## Selecting from crystals that contain hydrogen by minimum direct gap

Target: a minimum direct gap of 2.434 eV, within 0.200 eV. Candidates: 12 crystals that contain hydrogen. Method: HSE06 in VASP, one candidate per run. All geometries had been optimized with PBEsol before this work.

Below, each candidate appears with its known mean atomic mass.

```
candidate,structure,mean atomic mass (u)
Cu2HIO,Pnma,54.20
AgHF2,R-3m,36.72
Na2GaH4ClO4,P4/nmm,18.27
LiAlH4,I4_1/a,6.33
AgHS,Pmc2_1,46.98
NaH,rock salt,12.00
CaH2,Pnma,14.03
KMgH3,cubic perovskite,13.29
CaGaGeH,P3m1,45.86
LiSrH3,cubic perovskite,19.52
SrAlGeH,P3m1,47.06
CaH12Br2O6,P321,14.67
```

The choice follows a trend from earlier results for crystals that contain hydrogen: where the mean atomic mass is higher, the minimum direct gap is mostly smaller.

A first calculation, for NaH, gives 5.837 eV. This is too high, so a crystal with a higher mean atomic mass is next: AgHS, with 46.98 u. It gives 2.397 eV. This crystal matches the target of 2.434 eV. No further candidates are needed.